A target surface energy among films with (11-20) faces that contain nitrogen

We search among 10 films with (11-20) faces that contain nitrogen for one with a surface energy of 1.01 J/m² within 0.10 J/m², computing one candidate at a time with PBEsol in VASP.

The table below lists the mean nearest-neighbour distance of each candidate from earlier calculations.

\begin{tabular}{lrrr}
\hline
candidate & crystal structure & film & mean nearest-neighbour distance (Å) \\
\hline
WMoN(11-20) & R3m & 5.7 Å & 2.0111 \\
MgSiN2(11-20) & P3m1 & 9.3 Å & 1.7687 \\
GaIn2AsN2(11-20) & P3m1 & 3.6 Å & 2.0508 \\
GaBSbN(11-20) & R3m & 3.5 Å & 1.7303 \\
InAlN2(11-20) & P3m1 & 5.0 Å & 1.9037 \\
AlBAsN(11-20) & R3m & 4.9 Å & 1.7123 \\
VN(11-20) & wurtzite & 7.4 Å & 1.8504 \\
TaWN2(11-20) & P3m1 & 6.1 Å & 1.9669 \\
Hf2CN(11-20) & R-3m & 4.8 Å & 2.2130 \\
TaN(11-20) & WC type & 10.2 Å & 2.1558 \\
\hline
\end{tabular}

The choice follows a trend seen in earlier results for films with (11-20) faces that contain nitrogen. Those with a larger mean nearest-neighbour distance mostly also have a higher surface energy.

For TaN(11-20), the first candidate, we obtain a surface energy of 3.46 J/m².

This is too high, so we take a crystal with a smaller mean nearest-neighbour distance next: MgSiN2(11-20), whose mean nearest-neighbour distance is 1.7687 Å. It gives 0.95 J/m².

With its value inside the tolerance around the target of 1.01 J/m², this crystal completes the search after two runs.